At which pressure does BaAl2SnO6 (P4/mmm) reach a lattice parameter a of 3.789 Å, within 0.005 Å? This is determined by calculations with PET-OMat-S in UPET 0.3.1. Runs exist for 0, 4, 8 and 12 GPa only. Other settings are not covered.

Run 1: 0 GPa, result 3.861 Å.

The current value is too high. Since pressure usually shortens the lattice parameters, the next setting is 4 GPa, which gives 3.829 Å.

Fitting a straight line to the last two results puts the target near 9.0 GPa. The run at 8 GPa, the closest available setting, gives 3.800 Å.

The last step moved in the right direction but not far enough. The next run, at 12 GPa, gives 3.774 Å.

The search ends without a match. The target 3.789 Å lies between the results for the adjacent settings 8 GPa and 12 GPa, and both are outside the tolerance. 8 GPa comes closest (3.800 Å). A straight line between the two results gives about 9.7 GPa.